**Effect of biaxial strain in the (001) plane on the volume per atom of Ta2NbMo2C5 (I4/mmm)**

The target is a volume per atom of 10.78 Å³ for Ta2NbMo2C5 (I4/mmm), within 0.02 Å³. To find the biaxial strain in the (001) plane that gives it, runs with PET-OMat-S in UPET were made. Calculations can only be run at -3, -2, -1 and 0 %.

The search begins at -2 %, which gives 10.63 Å³. So far the value is too low. Since stretching a crystal usually gives it more volume, the next setting lies on the side that corrects this, and -1 % gives 10.79 Å³. The target of 10.78 Å³ is met within the tolerance, and no further runs are needed.